### Which strain along [11-20] under uniaxial stress brings Si7C (R3) to the set volume per atom

The question is at which strain along [11-20] under uniaxial stress the volume per atom of Si7C (R3) comes to 15.773 Å³, within 0.004 Å³. It is settled by MACE-MPA-0 calculations run in MACE 0.3.16. Runs are possible only at -1.5, -1, -0.5 and 0 %.

First run at 0 % gives 15.829 Å³. Next run: -0.5 %, chosen because the value is too high and stretching a crystal usually gives it more volume. It gives 15.800 Å³.

Drawing a straight line through the last two results puts the target near -0.97 %. Next run at -1 %, the nearest available, gives 15.771 Å³. With 15.771 Å³ at -1 %, the search ends after three runs.

All runs above, in order of execution:

```
strain (%),volume per atom (Å³)
0,15.829
-0.5,15.800
-1,15.771
```